Here we search 11 crystals that contain calcium for a band gap of 2.24 eV, allowing 0.10 eV either way. Every calculation is an optB88-vdW run in SIESTA 5.4.2, made for one candidate before moving on. It should be borne in mind that the atomic positions and cell shapes come from a prior relaxation with PBE. The mean atomic mass of each candidate is already known and is given in the table below.

```
candidate,structure,mean atomic mass (u)
Ca3BN3,P4/mmm,24.7
CaZn2BiAs,P3m1,90.9
Ca2FeSbO6,P2_1/m,35.4
Ca3Zn6BiAs3P2,P31m,67.2
Ca2GeSn,Amm2,67.9
CaSnB2O6,R-3,27.6
Ca3BAsO3,P6_3/mmc,31.7
CaCoPdP2,I-4m2,53.5
Ca2WMoO8,C2,40.7
CaCoPdSb2,I-4m2,89.8
SrCaH4,Pmn2_1,22.0
```

For crystals that contain calcium, earlier results indicate that the band gap is mostly smaller where the mean atomic mass is higher. We let this steer the search.

For the first candidate, CaCoPdSb2, we obtain a band gap of 0.00 eV. The result is below the target. The next candidate should have a lower mean atomic mass, and CaCoPdP2, at 53.5 u, gives 0.00 eV. Too low, so a lower mean atomic mass is wanted. We take SrCaH4 (22.0 u), which yields 3.14 eV. Drawing a straight line through the two most recent results, we expect the target near a mean atomic mass of 31.0 u. The closest remaining candidate is Ca3BAsO3, at 31.7 u, which yields 2.28 eV. So this is the crystal we were seeking, and no further candidates need be examined.